This section searches 11 crystals of the CdI2 type for a maximum atomic spin moment of 1.64 μB, with a tolerance of 0.05 μB. Each candidate is calculated in turn with PBE using FLEUR. Structural relaxation preceded these calculations and was performed with PBEsol. The table below lists the density of states near the Fermi level of every candidate, taken from earlier calculations.

\begin{tabular}{lr}
\hline
candidate & DOS within 0.2 eV of the Fermi level (states/eV per atom) \\
\hline
Co2Ru & 1.40 \\
Fe2Ni & 1.24 \\
FeCo2 & 1.03 \\
Co2Ir & 1.29 \\
CoIr2 & 1.05 \\
CoCu2 & 0.74 \\
Co2Cu & 0.71 \\
CoRu2 & 1.37 \\
CoAg2 & 0.82 \\
FeMo2 & 0.72 \\
Ni2Pt & 1.51 \\
\hline
\end{tabular}

For crystals of the CdI2 type, earlier results indicate that the density of states near the Fermi level and the maximum atomic spin moment mostly move in opposite directions: a higher density of states near the Fermi level tends to accompany a smaller value of maximum atomic spin moment. The choice of candidates follows this.

For Fe2Ni, the first candidate, the calculation gives 2.45 μB. Too high a value calls for a higher density of states near the Fermi level, so Ni2Pt (1.51 states/eV per atom) follows. It gives 0.76 μB. A straight line through the last two results places the target at a density of states near the Fermi level of about 1.37 states/eV per atom. Of the remaining candidates, CoRu2 comes closest with 1.37 states/eV per atom, and it gives 1.02 μB. This result is too low, so the next candidate has a lower density of states near the Fermi level: Co2Ir, with 1.29 states/eV per atom. It gives 1.68 μB. This is the crystal that was looked for, and the search ends.